## Finding a crystal with a set effective hole mass among crystals that contain silicon

Among 16 crystals that contain silicon, we looked for an effective hole mass of 2.880 mₑ to within 0.070 mₑ, calculating one candidate at a time with PBE in GPAW. Earlier calculations had given the minimum direct gap for every candidate, as shown in the following table.

| candidate | structure | minimum direct gap (eV) |
|---|---|---|
| Li4SiGeTe6 | Cm | 1.051 |
| ZrSi5C6 | R3 | 1.900 |
| Si2SnC3 | I-4m2 | 1.730 |
| TiSi5N8 | R-3m | 0.916 |
| TiSiO4 | P-3m1 | 3.276 |
| Si7GeC8 | Pm | 2.142 |
| HfTi2Si3C6 | P31m | 1.149 |
| Si4GeC5 | R3m | 3.091 |
| ZrHfSi2N4O2 | P1 | 2.942 |
| TiSiO4 | I4_1md | 1.607 |
| HfSiO4 | P2_1/c | 3.078 |
| SiGe3O8 | C2 | 3.616 |
| Si2Ge3C5 | Cm | 1.146 |
| HfSi3O8 | P2/m | 1.772 |
| MgSiP2 | I-42d | 1.378 |
| Si5SnC6 | P31m | 2.463 |

For crystals that contain silicon, earlier results indicated that the effective hole mass is mostly larger where the minimum direct gap is larger. The choice was guided by this.

The first candidate was TiSiO4 (I4_1md), and its effective hole mass came out as 1.665 mₑ. Too low. The next candidate, Si4GeC5, had a larger minimum direct gap of 3.091 eV and came out at 0.579 mₑ. The result of Si4GeC5 moved away from the target despite its minimum direct gap, so the rule of thumb did not hold here. We continued. Since the result was too low, we chose SiGe3O8, with a larger minimum direct gap (3.616 eV). Its result was 2.857 mₑ. This crystal met 2.880 mₑ, which ended the search after three runs.